### Zr3Hf3O2 (C2): adjusting biaxial strain in the (001) plane to obtain a required in-plane stress

For Zr3Hf3O2 (C2), the question is which biaxial strain in the (001) plane yields an in-plane stress of 3.523 GPa, within 0.400 GPa. The answer is sought through SevenNet-l3i5 calculations performed with SevenNet. The runs were restricted to -2, -1, +1 and +2 %, and no other settings can be evaluated.

The first run, at −1 %, gives −1.872 GPa. At this stage the result is too low. It is known that more stretching needs more tensile stress. The search therefore moves to +2 %, where the value is 3.281 GPa. With this result inside the tolerance, the search stops.